Finding the share of In replaced by Al at which In4Sb3As (P-43m) has a desired density

This study addressed the share of In replaced by Al required for a density of 4.12 g/cm³ in In4Sb3As (P-43m), within 0.08 g/cm³. The density was calculated with PBEsol using the unnamed code. Only the settings 0, 25, 50, 75 and 100 % were available for the calculations.

The starting point was 0 %, with a result of 5.66 g/cm³. With the first result too high at an end of the available range, all remaining candidates lay on a single side. 50 % was tried next and gave 5.00 g/cm³. Since the last change was in the correct direction but too small, we continued to 75 % and obtained 4.60 g/cm³. The last step went in the right direction but not far enough, so the next run was made further on, at 100 %. It gave 4.14 g/cm³. With this value within the tolerance, the search ended.